This search finds the biaxial strain in its plane for which In2SeS (single layer) reaches a mean nearest-neighbour distance of 2.6103 Å, with a tolerance of 0.0020 Å. Runs use r2SCAN in GPAW. Calculations can be set up at -1.2, 0, +1.2 and +2.4 % and at no other settings.

At 0 %, the result is 2.5866 Å. Stretching a crystal usually moves its atoms apart. As the value is too low, +1.2 % is the next setting to try. It gives 2.5984 Å. From a straight line through the last two points, the target lies near +2.4 %. At +2.4 %, the nearest setting, the result is 2.6106 Å. The target is met within the tolerance, which ends the search.